### Finding the thickness of a film with (010) faces at which Cd4Se3S (Cm) reaches a given minimum direct gap

We seek the thickness of a film with (010) faces at which Cd4Se3S (Cm) has a minimum direct gap of 1.98 eV, to within 0.04 eV. The minimum direct gap is calculated with revPBE+D3(BJ) using GPAW. Structural relaxation was carried out separately, with PBEsol, prior to these calculations. Consider only 4.3, 6.4, 8.5 and 10.6 Å, since runs at any other setting are not possible here.

Start with 4.3 Å. The result is 2.50 eV. At the outermost setting the value is too high. The remaining candidates all lie on one side, and the next is 8.5 Å. This run gives 1.81 eV.

The target is bracketed by 4.3 Å and 8.5 Å. At 6.4 Å, inside this interval, the calculation gives 1.99 eV. The tolerance is satisfied, and the search is complete.